Finding a wanted effective hole mass among crystals that contain sulfur

The task is to find, among 12 crystals that contain sulfur, a crystal with an effective hole mass of 1.292 mₑ, within 0.040 mₑ. Each candidate is calculated in turn with r2SCAN in GPAW. Earlier calculations give the band gap of each candidate, listed below.

| candidate | structure | band gap (eV) |
|---|---|---|
| Zn2Cd4Se3S3 | P3m1 | 1.2 |
| Ga2AgAsSeS | C222_1 | 0.5 |
| Zn5SeS4 | Imm2 | 2.4 |
| Ga2CdS4 | I-4 | 2.8 |
| Na6B2Se5S | P1 | 2.5 |
| CsPt2S3 | R-3m | 1.5 |
| Mg5Cd6HgTe6S6 | P31m | 0.9 |
| Cd5HgSeS5 | Cm | 1.1 |
| ZrSi4Sn3S2O14 | Pm | 1.9 |
| BaMoS4 | I4_1/a | 1.3 |
| ZnCd9Hg2S12 | Cm | 1.3 |
| Ca2ZrSnS6 | P2_1/c | 1.0 |

We let earlier results for crystals that contain sulfur guide the choice. In those, the ones with a larger band gap mostly have a larger effective hole mass.

1. First up is Na6B2Se5S. Its effective hole mass is 1.586 mₑ.
2. We need to come down, so we try a smaller band gap: ZrSi4Sn3S2O14 at 1.9 eV, which gives 1.275 mₑ.

This crystal is the one we were looking for, and the search stops here.